## Finding a crystal with a wanted elastic constant C11 among crystals that contain indium

Which of these 11 crystals that contain indium reaches an elastic constant C11 of 105.77 GPa, to within 10.00 GPa? To find out, we run PET-OMAD-S calculations in UPET 0.3.1, one crystal after another.

For reference, the candidates and their mean nearest-neighbour distances from earlier calculations are:

| candidate | structure | mean nearest-neighbour distance (Å) |
|---|---|---|
| Ca4In4SbAs3 | R3m | 2.86 |
| YSc2InN4 | R3m | 2.29 |
| Ga3InN4 | P-43m | 1.99 |
| GaInAs2 | R3m | 2.50 |
| GaInN2 | P-4m2 | 2.02 |
| In3Au2Sb | R3m | 2.84 |
| Ba2TaInO6 | P4/mmm | 2.18 |
| Sc4InN5 | I4/m | 2.19 |
| Na2InCuP2 | P-4m2 | 2.71 |
| Ga2InAsP2 | I-4m2 | 2.42 |
| InCdPS | R3m | 2.52 |

Earlier results for crystals that contain indium show that those with a larger mean nearest-neighbour distance mostly have a lower elastic constant C11. This guides which candidate to try next. For Ca4In4SbAs3, the first candidate, we get 75.25 GPa. We need to go up, so we try In3Au2Sb, whose mean nearest-neighbour distance of 2.84 Å is smaller. The calculation gives 81.89 GPa. Below target. Going to a smaller mean nearest-neighbour distance, we calculate Na2InCuP2 (2.71 Å) and get 89.05 GPa. Drawing a straight line through the two latest results, we expect the target near a mean nearest-neighbour distance of 2.41 Å. The closest remaining candidate is Ga2InAsP2 (2.42 Å), which gives 122.76 GPa. From the last two results, a linear estimate gives a mean nearest-neighbour distance of about 2.57 Å. InCdPS, at 2.52 Å, is the closest remaining candidate, and the calculation gives 100.16 GPa. Since the value is within the tolerance, this is the crystal the search was meant to find.